Among 9 crystals that contain lead, which reaches a volume per atom of 19.4 Å³ to within 0.3 Å³? VASP 6.6.1 calculations with vdW-DF-cx, one candidate at a time, will tell. The table gives the known mean atomic mass of every candidate.

```
candidate	mean atomic mass (u)
PbS (P6_3/mmc)	120
SnPbSeS (R3m)	109
Zn2PbP2 (P-4m2)	80
Hg2PbP2 (P-4m2)	134
TiPbSeO2 (Pmm2)	73
Cd2PbP2 (P-4m2)	99
Li2PbBiP (P4mm)	92
ZnPbS2 (P3m1)	84
VGaPb2O6 (P4/mmm)	63
```

In earlier results for crystals that contain lead, mean atomic masses and volumes per atom mostly rise together: a higher mean atomic mass, a larger volume per atom. The selection follows this trend. We start with ZnPbS2 and obtain 25.6 Å³. Since that is too high, VGaPb2O6, with a lower mean atomic mass of 63 u, is next. Result: 11.6 Å³. Linear estimate: mean atomic mass ≈ 75 u. Closest remaining candidate: TiPbSeO2, at 73 u. Result: 17.5 Å³. From the last two results, a linear estimate puts the target near a mean atomic mass of 76 u. The next candidate is therefore Zn2PbP2, with 80 u. It gives 19.4 Å³. The crystal fits the target 19.4 Å³. The search is finished.